We want the lattice parameter b of PtTeSe (C2/m) to come to 3.943 Å, give or take 0.003 Å, by changing the share of Pt replaced by In. Each run is a calculation with rev-vdW-DF2 in VASP 6.6.1. Only the following settings are available for runs: 0, 8.33, 12.5 and 25 %.

Starting at 12.5 %, we find 3.963 Å. This is too high, and one run cannot tell us which way to go. A second run at 8.33 % gives 3.942 Å. This result is close enough to the target of 3.943 Å, and we stop here after two runs.